Among 14 crystals that contain magnesium, which one has a formation energy of -1.3977 eV/atom to within 0.1000 eV/atom? We calculate the formation energy with PBEsol in VASP 6.6.1, taking one candidate at a time.

As a starting point, earlier calculations supply the volume per atom of each candidate, summarised below.

| candidate | volume per atom (Å³) |
|---|---|
| NaMgF3 (Pnma) | 11.2 |
| Mg2ZnO3 (C2/m) | 9.5 |
| La2MgTiO6 (R-3) | 12.0 |
| MgSn3 (Cmmm) | 25.0 |
| Mg4Cd4Se3S5 (R3m) | 25.0 |
| Mg5Zn3Se7S (R3m) | 24.2 |
| MgCd4O5 (Cm) | 15.3 |
| Mg3HgSe4 (Pm) | 26.8 |
| MgGaInO4 (R3m) | 11.7 |
| Mg3Pb2SeS4 (Imm2) | 27.5 |
| MgHg4Se5 (I-4m2) | 28.4 |
| Mg3Sc (Cu3Au type) | 22.5 |
| MgCd5O6 (C2) | 15.5 |
| Mg2Zn5CdO8 (Pm) | 12.3 |

The search is guided by a trend seen in earlier results for crystals that contain magnesium, namely that those with a larger volume per atom mostly also have a higher formation energy.

The first candidate is MgGaInO4. Its formation energy is -2.1070 eV/atom.

To raise the value, the next candidate is MgCd5O6, with a larger volume per atom, namely 15.5 Å³. Its result is -1.2894 eV/atom.

Drawing a straight line through the last two results, we expect the target near a volume per atom of 15.0 Å³. The closest remaining candidate is MgCd4O5 (15.3 Å³), which yields -1.3410 eV/atom.

This is close enough to the target of -1.3977 eV/atom, so this is the crystal we set out to find.